# Picking a crystal with a given density of states near the Fermi level from crystals that contain platinum

Goal: among 9 crystals that contain platinum, find one whose density of states near the Fermi level is 0.19 states/eV per atom, allowing 0.04 states/eV per atom either way. We run HSE06 in the unnamed code for one candidate at a time. These calculations start from structures that had already been relaxed with r2SCAN. We already have the mean atomic mass for each candidate, so we list it here:

```
candidate,structure,mean atomic mass (u)
Pt3Rh,Cu3Au type,172.04
PtAs,NiAs type,135.00
TaPt,P4/mmm,188.01
PtSi,Pnma,111.58
Al6NiCuPt2,P3m1,67.43
Pt4B,R-3m,158.23
BaPtSi3,I4mm,83.33
PdPt,R-3m,150.75
Pd2Pt7,P-31m,175.38
```

For crystals that contain platinum, earlier results suggest that the mean atomic mass and the density of states near the Fermi level tend to rise together: a higher mean atomic mass mostly means a higher density of states near the Fermi level. That guides which candidate to try. The first candidate, PtAs, gives 0.43 states/eV per atom. That is too high. The next candidate, PtSi, has a lower mean atomic mass (111.58 u) and gives 0.18 states/eV per atom. So this crystal matches within the tolerance, and the search stops here.